# Finding the biaxial strain in the (0001) plane that gives Al2SeS (P-6m2) the wanted minimum direct gap

Using LDA in SIESTA, I searched for the biaxial strain in the (0001) plane at which the minimum direct gap of Al2SeS (P-6m2) equals 1.56 eV, within a tolerance of 0.05 eV. The calculations used crystal structures that had previously been relaxed with PBE+D3(BJ). Only the settings 0, +1.5, +3 and +4.5 % can be run, and no values in between.

At 0 %, the first calculation gave 2.27 eV.

With the extreme setting of the first run giving too high a result, every remaining candidate lay on a single side of it. Of these, +3 % was tried next, and the calculation returned 1.58 eV.

With this result the target is met within the tolerance, after two runs.